# Which of the crystals of space group Fm-3m has the required transverse speed of sound?

Worked exercise: from a list of 14 crystals of space group Fm-3m, identify one with a transverse speed of sound of 2.483 km/s, give or take 0.080 km/s. The calculations use SevenNet-l3i5 in SevenNet and are done one by one. The following table lists the mean nearest-neighbour distance of the candidates, as found in earlier calculations.

| candidate | mean nearest-neighbour distance (Å) |
|---|---|
| CaSn2PbO6 | 2.22 |
| LaYAl2O6 | 2.04 |
| Ba2TiPbO6 | 2.20 |
| Fe3W | 2.54 |
| Ba2VInO6 | 2.15 |
| SrHf2CdO6 | 2.23 |
| Sr2GePbO6 | 2.14 |
| Ba2ScHfO6 | 2.27 |
| Cs2MoCl6 | 2.70 |
| Ba2ScTiO6 | 2.19 |
| Ba2HfTiO6 | 2.20 |
| KLaTi2O6 | 2.13 |
| Ba2TiTaO6 | 2.21 |
| Ba2ScZrO6 | 2.29 |

We are guided by earlier results for crystals of space group Fm-3m: within this group, a larger mean nearest-neighbour distance mostly goes with a lower transverse speed of sound.

For the first candidate, SrHf2CdO6, we obtain a transverse speed of sound of 3.257 km/s.

Too high, so a larger mean nearest-neighbour distance is wanted. We take Ba2ScHfO6 (2.27 Å), which yields 3.216 km/s.

That is too high, so we turn to a crystal with a larger mean nearest-neighbour distance: Fe3W, whose mean nearest-neighbour distance is 2.54 Å. It gives 2.474 km/s.

So this is the crystal we were seeking, and no further candidates need be examined.